Our task is to find the pressure at which Ag3SI (Pm-3m) has a density of 7.65 g/cm³, within 0.06 g/cm³. Calculations with PBEsol, run in the unnamed plane-wave code, will answer it. Only the settings -2, -1, 0, 0.3, 0.7, 1.5, 3, 5, 7.5 and 10 GPa are open to calculation, and no values in between can be tried.

Starting at 0 GPa, we find 6.94 g/cm³. So far the value is too low. Physics gives a clear hint here: pressure raises the density. Following that hint, we move to 1.5 GPa and obtain 7.11 g/cm³. Drawing a straight line through the last two results, we expect the target at roughly 6.26 GPa. We run at 7.5 GPa, the closest available setting, and obtain 7.66 g/cm³. This meets the tolerance, and no further runs are needed.